Which biaxial strain in the (0001) plane gives the wanted strain normal to the plane for GaAlN2 (P3m1)

The strain normal to the plane of GaAlN2 (P3m1) should come to -0.408 %, within 0.050 %. I searched for the biaxial strain in the (0001) plane that does this, using r2SCAN in GPAW 26.7.0. We can only run it at -1, -0.5, +0.5 and +1 %.

I started at +1 %. That gave -0.567 %. The value so far is too low. We know that a crystal that is stretched in a plane usually gets thinner across it. So I tried +0.5 % next. It gives -0.295 %. The search ends without a match. The target of -0.408 % lies between the results for +0.5 % and +1 %, which are neighbouring settings. Both miss the tolerance. +0.5 % comes closest, with -0.295 %. A line between the two points gives about +0.71 %.